### Selection of a crystal by effective electron mass from crystals that contain germanium

The aim was to find which of 10 crystals that contain germanium had an effective electron mass of 0.347 mₑ, within 0.006 mₑ. The effective electron mass was calculated for one candidate at a time with PBE in VASP. The table below records the band gap of each candidate, taken from earlier calculations.

| candidate | structure | band gap (eV) |
|---|---|---|
| Zr3GeO8 | Pmmm | 1.265 |
| Li2ZnSiGeO6 | P2 | 3.432 |
| ZrGeO4 | Pmn2_1 | 1.767 |
| Si3GeSnPbN8 | Pm | 1.074 |
| Zn2GeP2I2 | C2 | 0.826 |
| SiGeSnO6 | Cc | 2.440 |
| Si5GeP8 | Cc | 0.567 |
| Hf5GeN8 | R-3m | 0.601 |
| MgGeC2N4 | C2/m | 0.987 |
| Li8TiGeO8 | Amm2 | 4.456 |

Among crystals that contain germanium, a larger band gap had mostly gone with a larger effective electron mass in earlier results. The search used this as a guide, within crystals that contain germanium only.

The first candidate was Hf5GeN8, with a calculated effective electron mass of 0.257 mₑ.

Since the value fell short of the target, Zr3GeO8 was chosen for its larger band gap of 1.265 eV. Its result was 0.348 mₑ.

Target met by Zr3GeO8: 0.348 mₑ, after two runs.